Picking out one of the crystals of space group C2/m by its band gap

Here we search 15 crystals of space group C2/m for one whose band gap comes to 4.8 eV within 0.2 eV. Calculations with PBE+D3(BJ) in the unnamed plane-wave code are run for one candidate at a time. For each candidate, the volume per atom is known from previous calculations. These values are collected here.

| candidate | volume per atom (Å³) |
|---|---|
| Hg | 25.4 |
| Na | 34.0 |
| Cs | 120.9 |
| NaI4 | 40.5 |
| NiO2 | 10.2 |
| HgC2S2N2 | 19.9 |
| TiO2 | 11.4 |
| CdH4C4N2Cl2 | 12.9 |
| HgH4C4N2Cl2 | 13.4 |
| Ga2O3 | 10.8 |
| MoS2 | 18.3 |
| I | 39.9 |
| H3C2 | 9.3 |
| PbS | 26.1 |
| SiO2 | 9.6 |

A useful guide here comes from earlier results for crystals of space group C2/m. In these, a larger volume per atom is mostly found together with a smaller band gap, and we chose candidates accordingly.

Our first choice is TiO2, with a calculated band gap of 2.7 eV.

That is too low. The next candidate should have a smaller volume per atom, so we choose H3C2, with 9.3 Å³, and obtain 4.7 eV.

With this result the crystal meets the requirement, and the search stops.